# How to set the strain along [001] under uniaxial stress so that GaInP2 (P-4m2) reaches a chosen volume per atom

At what strain along [001] under uniaxial stress does GaInP2 (P-4m2) reach a volume per atom of 23.74 Å³, to within 0.01 Å³? Calculations with MACE-MPA-0 in MACE 0.3.16 can settle this. For this one, runs can be done at -1, -0.5, 0, +0.5 and +1 % and nowhere in between.

The run at 0 % is the starting point, and it yields 23.77 Å³. The value so far is too high. Since stretching a crystal usually gives it more volume, the next setting to try is -1 %, and that gives 23.70 Å³.

From the last two results, a straight line hits the target at roughly -0.43 %. The nearest setting, -0.5 %, gives 23.74 Å³. That is within the tolerance, so the search stops here.

Here is the full list of runs, in the order I ran them:

| strain (%) | volume per atom (Å³) |
|---|---|
| 0 | 23.77 |
| -1 | 23.70 |
| -0.5 | 23.74 |